A crystal with a net spin moment per atom of 0.221 μB, to within 0.010 μB, is to be found among 14 crystals that contain titanium. Each candidate is calculated in turn with LDA in VASP 6.6.1. The density of states near the Fermi level of each candidate, known from earlier calculations, is listed in the following table.

```json
[
  {"candidate": "MgTiPt2 (P4/mmm)", "DOS within 0.2 eV of the Fermi level (states/eV per atom)": 0.642},
  {"candidate": "TiAu (CsCl type)", "DOS within 0.2 eV of the Fermi level (states/eV per atom)": 1.691},
  {"candidate": "TiIn2CoO6 (P-6m2)", "DOS within 0.2 eV of the Fermi level (states/eV per atom)": 0.372},
  {"candidate": "TiMnPb2O6 (P4/mmm)", "DOS within 0.2 eV of the Fermi level (states/eV per atom)": 0.159},
  {"candidate": "TiClF (P6_3/mmc)", "DOS within 0.2 eV of the Fermi level (states/eV per atom)": 0.754},
  {"candidate": "TiZnAu6 (P4/mmm)", "DOS within 0.2 eV of the Fermi level (states/eV per atom)": 0.928},
  {"candidate": "KTiSeS (Pmm2)", "DOS within 0.2 eV of the Fermi level (states/eV per atom)": 0.787},
  {"candidate": "La2TiFeO6 (P4/mmm)", "DOS within 0.2 eV of the Fermi level (states/eV per atom)": 0.388},
  {"candidate": "CsTiSeS (Pmm2)", "DOS within 0.2 eV of the Fermi level (states/eV per atom)": 0.850},
  {"candidate": "TiMnIn2O6 (P-6m2)", "DOS within 0.2 eV of the Fermi level (states/eV per atom)": 0.343},
  {"candidate": "TiFeO3 (R3c)", "DOS within 0.2 eV of the Fermi level (states/eV per atom)": 0.537},
  {"candidate": "LaScTiAlO6 (R3)", "DOS within 0.2 eV of the Fermi level (states/eV per atom)": 0.503},
  {"candidate": "TiVCrN3 (P3m1)", "DOS within 0.2 eV of the Fermi level (states/eV per atom)": 0.691},
  {"candidate": "TiAlCo2 (P4/mmm)", "DOS within 0.2 eV of the Fermi level (states/eV per atom)": 0.815}
]
```

For crystals that contain titanium, earlier results indicate that the net spin moment per atom mostly falls as the density of states near the Fermi level rises. Candidates were therefore chosen on this basis.

TiAu is calculated first. A net spin moment per atom of 0.000 μB is obtained. With the result too low, CsTiSeS is taken next, as its density of states near the Fermi level of 0.850 states/eV per atom is lower. It gives 0.208 μB. A straight line through the last two results puts the target at a density of states near the Fermi level of about 0.797 states/eV per atom. Of the remaining candidates, KTiSeS comes closest (0.787 states/eV per atom), and it gives 0.217 μB. The target of 0.221 μB is matched within the tolerance by this crystal, and the search was closed after three runs.